The task is to find the biaxial strain in the (001) plane at which Al5GaAs3P3 (Cm) has a volume per atom of 22.434 Å³, to within 0.040 Å³. The calculations use PBE in VASP. Keep in mind that runs exist only for -1, 0, +1 and +2 %, so the answer must be one of these settings.

The first run, at 0 %, gives 22.165 Å³. Because stretching a crystal usually gives it more volume, a result that is too low tells us which side to search on. The next run uses +2 % and gives 22.656 Å³.

A linear estimate from the last two results puts the target near +1.1 %. We run the closest available setting, +1 %, and obtain 22.413 Å³. The value is within the tolerance, which completes the search after three runs.